# Locating a given density among crystals that contain sulfur

A search was made among 11 crystals that contain sulfur for a density of 4.834 g/cm³, within 0.080 g/cm³, with each candidate calculated in turn using MACE-MPA-0 in MACE. The table below gives the known mean atomic mass of each candidate.

\begin{tabular}{lrr}
\hline
candidate & structure & mean atomic mass (u) \\
\hline
Ga4TeSeS2 & Amm2 & 69 \\
Cd4HgSe2S3 & R3m & 90 \\
NiH2SO5 & C2/c & 19 \\
KYSO & P2/m & 44 \\
Yb4SO3 & Pm-3m & 97 \\
Zn4HgSeS4 & R3m & 67 \\
NaCu4S2O2 & P3m1 & 41 \\
Ge5SeS4 & Immm & 57 \\
Cd2Pb2SeS3 & P3m1 & 102 \\
MgCu2SnS4 & P-3m1 & 50 \\
ZrSi2SnSO7 & Cm & 34 \\
\hline
\end{tabular}

The choice of candidates was guided by earlier results for crystals that contain sulfur, in which the density was mostly higher where the mean atomic mass was higher.

1. The search began with Cd2Pb2SeS3, which gave a density of 5.377 g/cm³.
2. The value lay above the target, so the search moved to a lower mean atomic mass. For Yb4SO3, with 97 u, the calculation gave 10.152 g/cm³.
3. The value for Yb4SO3 departed from the target rather than approaching it, indicating that factors other than the mean atomic mass were involved. As the value exceeded the target, the next candidate was NiH2SO5, whose mean atomic mass was lower at 19 u. The result was 3.255 g/cm³.
4. A straight line through the last two results put the target at a mean atomic mass of about 37 u. Of the candidates left, ZrSi2SnSO7 came nearest, at 34 u, and it gave 4.322 g/cm³.
5. A linear estimate based on the last two results gave a mean atomic mass of about 41 u. The candidate NaCu4S2O2, with 41 u, was closest and resulted in 4.782 g/cm³.

This result identified the crystal that had been sought, after five runs.